Which pressure gives ZnSiN2 (Pna2_1) the right density

At which pressure does ZnSiN2 (Pna2_1) reach a density of 5.31 g/cm³, within 0.02 g/cm³? We answer that by running LDA calculations in SIESTA. Keep in mind that the choices are 0, 5, 10, 15 and 20 GPa. We can't do a run at any other setting.

At 5 GPa, the result is 5.12 g/cm³. The value so far is too low, and we know that pressure raises the density. That points us to 15 GPa, which gives 5.32 g/cm³. That lands inside the tolerance around the target of 5.31 g/cm³, so we stop.